Finding the pressure that gives AlBN2 (Pmm2) a set minimum direct gap

The minimum direct gap of AlBN2 (Pmm2) depends on the pressure. We look for the setting that gives 2.924 eV, within 0.006 eV. Each run uses r2SCAN+D3(BJ) in VASP 6.6.1. We can run the calculation only at 0, 1, 2 and 4 GPa.

We begin with 4 GPa. This gives 3.054 eV. The first run used a setting at one end of the range and gave a value that is too high. Only settings on one side remain. The next run therefore uses 1 GPa, which gives 2.962 eV.

The last two runs give a linear estimate of about -0.2 GPa. We choose 0 GPa, the closest setting, and find 2.926 eV. This meets the target of 2.924 eV. The search ends.

Read the table from top to bottom to follow the runs as they happened.

```
pressure (GPa),minimum direct gap (eV)
4,3.054
1,2.962
0,2.926
```